### Tuning the density of LaCuO2 (R-3m) by share of La replaced by Y

It is to be determined at which share of La replaced by Y the density of LaCuO2 (R-3m) reaches 5.24 g/cm³, within 0.02 g/cm³. This is answered by calculations with PBEsol in the unnamed plane-wave code. The available settings are limited to 0, 33.3, 66.7 and 100 %, and no runs are possible at other values.

The initial setting is 33.3 %, for which the calculation gives 5.39 g/cm³. As the value exceeds the target and the direction of change is not yet known, a further run at 0 % is carried out. It yields 5.50 g/cm³. The last two runs are joined by a straight line, which meets the target at roughly 79 %. A run at 66.7 %, the nearest available setting, yields 5.25 g/cm³. The search therefore ends, the target of 5.24 g/cm³ having been reached within the tolerance after three runs.